This search looks for the pressure that gives Lu2BiN (P4/nmm) a lattice parameter a of 4.414 Å, allowing 0.005 Å. All runs are done in the unnamed plane-wave code with HISS. For this search, runs are limited to 0, 2, 4 and 8 GPa.

A first calculation at 8 GPa gives 4.347 Å. With the result too low, the search turns to the side indicated by physics: pressure usually shortens the lattice parameters. Accordingly, 2 GPa is run next and returns 4.417 Å. With this result inside the tolerance of the target, the search is complete. By interpolation, the value would equal 4.414 Å exactly at about 2.26 GPa.